# The volume per atom at which MgS (CsCl type) attains a given pressure

For MgS (CsCl type), the aim is a pressure of −3.9 GPa, within 0.7 GPa, by adjusting the volume per atom. Each run is calculated with LDA in VASP. Runs could be performed at 14.951, 16.158, 16.495 and 17.368 Å³ and at no other settings.

The search starts at 16.158 Å³, which gives 1.1 GPa.

The value so far is too high. Since a smaller volume means a higher pressure, the next setting is 16.495 Å³, which gives −0.6 GPa.

A straight line through the last two runs reaches the target at about 17.15 Å³. The nearest available setting, 17.368 Å³, gives −3.9 GPa.

This is close enough to the target, and three runs suffice.